Using EAM in LAMMPS 22 Jul 2025, I calculate the Debye temperature of one candidate at a time until one of 9 crystals of space group Cmm2 reaches 395.39 K, within 5.00 K.

For each candidate, the volume per atom is known from earlier calculations and is given here.

| candidate | volume per atom (Å³) |
|---|---|
| Ta5W3 | 17.1 |
| TaAgW2 | 17.0 |
| TaW2Mo | 16.3 |
| Ta2W3Mo | 16.5 |
| TiTaW2 | 16.8 |
| FeCo7 | 11.2 |
| Co7Cu | 11.2 |
| Ni3Pd5 | 13.6 |
| W3Mo5 | 15.8 |

Earlier results on crystals of space group Cmm2 link a larger volume per atom to a lower Debye temperature in most cases, and I rely on that when picking candidates.

I begin the search with Ta2W3Mo and obtain a Debye temperature of 337.39 K.

The result lies below the target. Next I take Ni3Pd5, with a smaller volume per atom of 13.6 Å³, and obtain 294.34 K.

I expected Ni3Pd5 to come closer, but its result moved away from the target. The volume per atom is clearly not all that counts, so I continue. To bring the value up, I go to a crystal with a smaller volume per atom: FeCo7 (11.2 Å³). It gives 393.82 K.

With this crystal I have found the one with 395.39 K, after three runs in all.